The minimum direct gap of Zn2GeSnO6 (R3) as the biaxial strain in the (0001) plane is varied

At which biaxial strain in the (0001) plane does the minimum direct gap of Zn2GeSnO6 (R3) come to 1.66 eV, within 0.01 eV? We answered this with r2SCAN calculations in the unnamed code. All structures were first relaxed with PBE. Only -1.5, -0.75, 0, +0.75 and +1.5 % are available as settings for the runs.

The first run, at 0 %, gives 1.78 eV. The value is too high, and one run does not show which way to go. A run at -0.75 % gives 1.82 eV.

A straight line through the last two runs points to about +2.25 %. The run at +1.5 %, the nearest setting, gives 1.66 eV. This meets the target within the tolerance. The search required three runs.